## Which of the crystals of space group R3m reaches the wanted minimum direct gap

We search 11 crystals of space group R3m for a minimum direct gap of 1.164 eV within 0.100 eV, running WC in GPAW 26.7.0 for one candidate after another. Structures come from an earlier relaxation with PBEsol. The mean atomic mass is available for each candidate beforehand:

| candidate | mean atomic mass (u) |
|---|---|
| Li3AgPCl | 32.52 |
| GaB3SbN3 | 33.24 |
| GaAlN2 | 31.18 |
| Sr3LaTa3O12 | 59.82 |
| Cd2SeS | 83.96 |
| MgScGa3CdO8 | 37.06 |
| Sb3AsSe3 | 96.73 |
| ZnHgSeS | 94.25 |
| NaBiTeSe | 109.64 |
| MgCdSe2 | 73.66 |
| CaZrO2F2 | 33.55 |

The choice of candidate follows a trend seen in earlier results for crystals of space group R3m: a higher mean atomic mass mostly comes with a smaller minimum direct gap.

The search begins with GaAlN2, whose minimum direct gap is 2.749 eV.

Above the target, so the search turns to a higher mean atomic mass. Sr3LaTa3O12, at 59.82 u, yields 3.225 eV.

The result for Sr3LaTa3O12 moved away from the target, against the rule of thumb, so the mean atomic mass is not all that counts. Since the value is too high, we choose Sb3AsSe3, whose mean atomic mass is higher at 96.73 u. The result is 1.200 eV.

Sb3AsSe3 meets the target of 1.164 eV with 1.200 eV, after three runs.